The aim is to find the biaxial strain in the plane normal to [111] at which the shortest interatomic distance of BaTiO3 (cubic perovskite) reaches 1.967 Å, within 0.001 Å, using LDA calculations in the unnamed code. We can run the calculations at 0, +0.5, +1, +1.5, +2 and +2.5 %, and at no other settings.

A first run at +0.5 % comes out at 1.972 Å. The value so far is too high. Because stretching a crystal usually moves its atoms apart, the next run uses 0 %, which gives 1.967 Å. With this result inside the tolerance, no further runs are needed.